There are 8 crystals of space group Imma to choose from. We look for one with a bulk modulus of 208.4 GPa, within 7.0 GPa. The bulk modulus is calculated with r2SCAN in the unnamed code, one candidate at a time. The table below lists the formation energy of each candidate from earlier calculations.

| candidate | formation energy (eV/atom) |
|---|---|
| ScZnAlO4 | -2.9933 |
| SnSeS | -0.4636 |
| YAlO3 | -3.6227 |
| Ca3GeS | -1.2737 |
| GaInCdO4 | -1.7616 |
| La2ZrHfO7 | -3.8269 |
| ZnAlGaO4 | -2.4472 |
| ZnAlInO4 | -2.2548 |

We know something about crystals of space group Imma from earlier results. When their formation energy rises, their bulk modulus mostly falls. So a candidate with a higher formation energy likely has a lower bulk modulus.

The first candidate is SnSeS. Its bulk modulus comes out as 41.0 GPa. Too low. We move to a lower formation energy and choose ScZnAlO4 (-2.9933 eV/atom). The result is 180.9 GPa. A straight line through the last two results puts the target at a formation energy of about -3.4906 eV/atom. Of the remaining candidates, YAlO3 comes nearest, with -3.6227 eV/atom. It gives 207.3 GPa. This is the crystal we were looking for. The search stops here.